# Searching crystals of four elements for a target density of states near the Fermi level

Among 16 crystals of four elements, we look for a density of states near the Fermi level of 0.66 states/eV per atom within 0.02 states/eV per atom, computing each candidate with r2SCAN in VASP. A relaxation with PBEsol precedes these calculations and fixes the structures. Each candidate comes with a known mean atomic mass, as listed here:

```
candidate    structure  mean atomic mass (u)
CoCuPdPt          Pmmm                   106
CoNiSbI           P3m1                    92
CoNi2PtSi4          Pm                    60
CaHfFe2O6          R32                    43
La2ScTiO6       P4/mmm                    47
AlNiCuRu          P4mm                    63
Al4SbAsN2         P3m1                    42
MnCrBiP           P3m1                    87
MnFeNi5Pt         Pmm2                    75
MnGaNiPt         F-43m                    95
Ni3IrSi2Ge2         Pm                    71
TiNiPt2Si4          Pm                    76
SnGeSiC            R3m                    58
Zr2GaInN4         Cmmm                    53
TiFe2BiO6         C2/m                    46
Mn2NiCuSb2         R3m                    79
```

The choice follows a trend seen in earlier results for crystals of four elements. Those with a higher mean atomic mass mostly also have a higher density of states near the Fermi level.

We begin with MnFeNi5Pt and find 0.46 states/eV per atom.

The result lies below the target. We move to a higher mean atomic mass and choose CoNiSbI (92 u), which yields 0.65 states/eV per atom.

The result lies within the tolerance. We take this crystal as the answer and end the search.